For Pd4SiGe3 (I4mm), we search for the share of Pd replaced by Pt that brings the volume per atom to 15.35 Å³ within 0.02 Å³. Each run is an r2SCAN calculation in VASP. We can run the calculation at 0, 25, 50, 75 and 100 %, and at no other setting.

The first run, at 25 %, gives 15.44 Å³. The value is above the target. With only one point we cannot tell the direction, so we try 75 % next and get 15.60 Å³.

The direction was wrong. Going to the other side, to 0 %, gives 15.36 Å³. The result lies within the tolerance, which completes the search after three runs.